At which pressure does the mean nearest-neighbour distance of Co4Si3Ge (P2_1) reach 2.314 Å, within 0.001 Å? PBE calculations in the unnamed code answer this. The answer is limited to the computed settings, which are 0, 2.5, 5, 7.5 and 10 GPa.

First run: 2.5 GPa, giving 2.325 Å. The last result is too high. As pressure usually brings the atoms closer together, the next candidate is 7.5 GPa, whose run gives 2.312 Å. The results at 2.5 GPa and 7.5 GPa enclose the target, so the search continues at 5 GPa, with 2.318 Å. The target of 2.314 Å lies between the results for 5 GPa and 7.5 GPa, which are neighbouring settings, but neither result is within the tolerance. The closest is 7.5 GPa, with 2.312 Å. A straight line between the two results reaches the target at about 6.7 GPa.